At what biaxial strain in the (0001) plane does NiCl2 (R-3m) reach a volume per atom of 19.832 Å³, within 0.070 Å³? Calculations with MACE-MPA-0+D3(BJ) in MACE 0.3.16 can answer that, as follows. Of all the settings one might want, only -4.5, -3, -1.5 and 0 % can actually be computed.

The first run, at 0 %, gives 20.762 Å³. So far the result is too high, and because stretching a crystal usually gives it more volume, the search moves to −3 %. That run gives 19.814 Å³. That falls within the tolerance around the target, which ends the search.